Using PET-OMat-S in UPET, we calculate the maximum zone-centre phonon frequency without LO shift of 10 crystals that contain cadmium one by one until we find a maximum zone-centre phonon frequency without LO shift of 164.2 cm⁻¹ within 8.0 cm⁻¹.

Before starting, it helps to collect what earlier calculations tell us about the bulk modulus of each candidate:

```
candidate,bulk modulus (GPa)
CdCoIrSi (P4mm),164.7
Ti3CdC (Pm-3m),140.7
CdCu2PbTe4 (I-42m),41.7
Cd2TeSe (P-4m2),39.6
MgCd5Te3Se3 (P3m1),38.7
Zn3CdSeS3 (P3m1),60.8
Cd5Te4Se (Imm2),35.7
Mg2Cd3SeS4 (Imm2),69.1
ZnCd7Te4S4 (R3m),41.6
MnCdTe2 (P3m1),36.1
```

In earlier work on crystals that contain cadmium, crystals with a higher bulk modulus mostly had a higher maximum zone-centre phonon frequency without LO shift. We rely on this trend, within crystals that contain cadmium, to pick the next candidate.

The first candidate is ZnCd7Te4S4, and its maximum zone-centre phonon frequency without LO shift comes out as 295.5 cm⁻¹. That is too high, so the next candidate has a lower bulk modulus: Cd5Te4Se, with 35.7 GPa. It gives 166.7 cm⁻¹. This is within the tolerance: Cd5Te4Se, with 166.7 cm⁻¹, is the crystal we were looking for.